The lattice parameter a of MgSi2 (R-3m) should come to 3.6577 Å, within 0.0040 Å. I search over the share of Mg replaced by Al, with r2SCAN in VASP 6.6.1. The available settings are 0, 25, 50, 75 and 100 %, and nothing in between.

The first run, at 100 %, gives 3.6489 Å. Since the first run sat at an extreme setting and gave too low a value, only one direction is left to search. The next run used 75 %. It gave 3.6693 Å. There is no setting to report. The target sits between the results for the adjacent settings 75 % and 100 %, and neither is close enough. Of the two, 100 % is closer (3.6489 Å). On a straight line between them, 3.6577 Å corresponds to about 89 %.